Calculations with LDA, performed in VASP, are used to determine the thickness of a film with (0001) faces at which the band gap of CdSnO3 (R-3) equals 2.051 eV to within 0.030 eV. Calculations are available only at the following settings: 4.9, 9.9, 14.8 and 19.7 Å.

The search begins at 9.9 Å, where the result is 1.759 eV.

The value is too low. Since one run alone does not indicate the direction, a further calculation is performed at 4.9 Å. It yields 2.051 eV. The result lies within the tolerance, so the search is concluded.